# Matching a wanted density among crystals that contain zirconium

I had 11 crystals that contain zirconium and wanted one with a density of 6.979 g/cm³, give or take 0.200 g/cm³. Using PBE in GPAW 26.7.0, I calculated the density for one candidate after another.

For every candidate, the mean atomic mass is already known:

| candidate | structure | mean atomic mass (u) |
|---|---|---|
| Zr8Al2C3N3 | P-3m1 | 54 |
| Zr2HfTaGe4 | Pmmm | 104 |
| ZrInCuBi | P4/nmm | 120 |
| ZrTi3O8 | C222 | 30 |
| Zr2HfTiO8 | I-42m | 45 |
| ZrHfTi2O8 | P2 | 41 |
| Zr5HfN6 | P-6m2 | 60 |
| ZrV3Si4 | Pm | 45 |
| ZrTa4C5 | Immm | 88 |
| ZrTaSiGe | Pmmm | 93 |
| Zr3HfO8 | I-42m | 48 |

Earlier results offer a useful hint for crystals that contain zirconium. Those with a higher mean atomic mass mostly also have a higher density, so I chose with that in mind. The search opens with ZrTaSiGe, whose density turns out to be 8.812 g/cm³. Since the value is too high, I chose Zr5HfN6, with a mean atomic mass of 60 u, which is lower. The result is 8.289 g/cm³. The value is too high, so the next candidate has a lower mean atomic mass: Zr2HfTiO8, at 45 u, giving 6.621 g/cm³. Fitting a straight line to the last two results suggests a mean atomic mass of about 48 u. The nearest remaining candidate, Zr3HfO8 with 48 u, gives 7.028 g/cm³. That meets the target of 6.979 g/cm³, so this crystal is the one.